Candidates come from a set of 14 crystals of three elements, and LDA calculations in VASP give the formation energy of each in turn until one reaches -0.6669 eV/atom, within 0.0800 eV/atom. The table below collects the mean nearest-neighbour distance of the candidates from earlier calculations.

\begin{tabular}{lr}
\hline
candidate & mean nearest-neighbour distance (Å) \\
\hline
Ti2VC3 (Immm) & 2.092 \\
SiSnAs2 (P3m1) & 2.507 \\
TaNbC2 (Imma) & 2.209 \\
HfTiSi4 (C2/m) & 2.492 \\
FeCoNi (C2/m) & 2.406 \\
TiFe8W3 (P3m1) & 2.392 \\
ZnCo2Ag (C2/m) & 2.482 \\
Na6ZnSb2 (C2/m) & 2.946 \\
Zr3Ga3In2 (P-6m2) & 2.860 \\
FeHSe2 (Pnnm) & 1.861 \\
ZnSnO3 (C2/m) & 1.939 \\
HfNb3N4 (P-6m2) & 2.198 \\
Zr3TiO8 (Pmm2) & 1.999 \\
Sb4Te5Se (C2/m) & 2.991 \\
\hline
\end{tabular}

Earlier results for crystals of three elements show that those with a larger mean nearest-neighbour distance mostly have a higher formation energy. This guides the choice of the next candidate.

We start with ZnCo2Ag, which gives 0.2337 eV/atom. To bring the result down toward the target, we choose a smaller mean nearest-neighbour distance: HfNb3N4 with 2.198 Å, giving -1.6249 eV/atom. A linear estimate from the last two results points to a mean nearest-neighbour distance near 2.344 Å. The closest remaining candidate is TiFe8W3, at 2.392 Å, and it yields -0.2462 eV/atom. Too high, so we turn to TaNbC2, whose mean nearest-neighbour distance of 2.209 Å is smaller. It gives -0.6525 eV/atom. That identifies the crystal in question, which ends the search after four runs.